Finding a wanted band gap among crystals that contain boron

Among 11 crystals that contain boron, I look for one with a band gap of 8.0 eV, allowing 0.3 eV either way. Each candidate is calculated separately with HSE06 in VASP 6.6.1. For the structures themselves I relied on a prior relaxation with r2SCAN.

The following list shows the mean atomic mass of all candidates, which is available before the search begins.

| candidate | structure | mean atomic mass (u) |
|---|---|---|
| TaB2 | P6/mmm | 68 |
| Al5B2N7 | R3m | 18 |
| WB2 | P6/mmm | 68 |
| NaBO2 | I-42d | 16 |
| GaInBP3 | Imm2 | 48 |
| LuScB2O6 | R-3 | 34 |
| Al3B2As2N3 | R3m | 29 |
| Al3B3SbP2N3 | P31m | 28 |
| AlBN2 | Pmn2_1 | 16 |
| Al2BP3 | I-4m2 | 26 |
| InBSbN | P3m1 | 65 |

Within crystals that contain boron, the earlier data show that a higher mean atomic mass usually means a smaller band gap. This guides which crystal I look at next.

I begin the search with Al5B2N7 and obtain a band gap of 4.2 eV. The value falls short of the target, so I move to NaBO2, whose mean atomic mass of 16 u is lower. The calculation gives 8.2 eV. That matches the target of 8.0 eV, and I stop after two runs.